Using MACE-MPA-0 in MACE 0.3.16, we go through 15 crystals that contain antimony one by one, looking for a longitudinal speed of sound of 4.147 km/s within 0.100 km/s. Earlier calculations give the mean nearest-neighbour distance of each candidate, listed below.

```
candidate    structure  mean nearest-neighbour distance (Å)
In3Pd8Sb         P-6m2                                 2.72
Na6SbAsO8          P23                                 2.02
Al2BSb2As           Cm                                 2.31
Al2GaInSb4        Pmm2                                 2.71
AlB3Sb2As2          Pm                                 2.22
Ga4Sb3As         P-43m                                 2.59
In2Au2SnSb        Amm2                                 2.91
InB5Sb4P2         P3m1                                 2.18
TaSbO4            Cmmm                                 2.05
Cu6SbAsSe8        Amm2                                 2.44
Bi2SbAs5Te6         Pm                                 2.84
Ni3Sn2Sb2           Cm                                 2.62
Fe2Co4SiSb        R-3m                                 2.37
Zr5Bi3Sb      P6_3/mcm                                 2.97
AlGa4Sb2As3         Cm                                 2.53
```

In earlier results for crystals that contain antimony, the ones whose mean nearest-neighbour distance is larger mostly have a longitudinal speed of sound that is lower, so the mean nearest-neighbour distance is a useful guide here. Our first calculation is for InB5Sb4P2 and gives 5.578 km/s. The value lies above the target, and Ni3Sn2Sb2, whose mean nearest-neighbour distance of 2.62 Å is larger, is tried next. The result is 4.279 km/s. A linear estimate based on the last two results gives a mean nearest-neighbour distance of roughly 2.66 Å. Among those left, Al2GaInSb4 is closest at 2.71 Å. Its result is 4.053 km/s. This crystal meets the requirement, which finishes the search after three runs.